The question was at which biaxial strain in the (10-10) plane the maximum zone-centre phonon frequency without LO shift of Cd2Hg2SeS3 (P3m1) came to 266.5 cm⁻¹, within 0.8 cm⁻¹. This was answered by PBE calculations in the unnamed code. Only the settings -2, -1, 0, +1 and +2 % were available for runs.

First run at 0 %: 269.9 cm⁻¹.

Since the value was too high and one run gave no direction, the next run was placed at +2 %. Result: 261.9 cm⁻¹.

Fitting a straight line to the last two runs gave about +0.8 %. The closest setting on hand, +1 %, was run next and gave 266.4 cm⁻¹.

The search ended here, since the result was inside the tolerance. Total: three runs.

The full list of runs, in order of execution, is given below.

```
strain (%),"max. phonon at Γ, no LO shift (cm⁻¹)"
0,269.9
2,261.9
1,266.4
```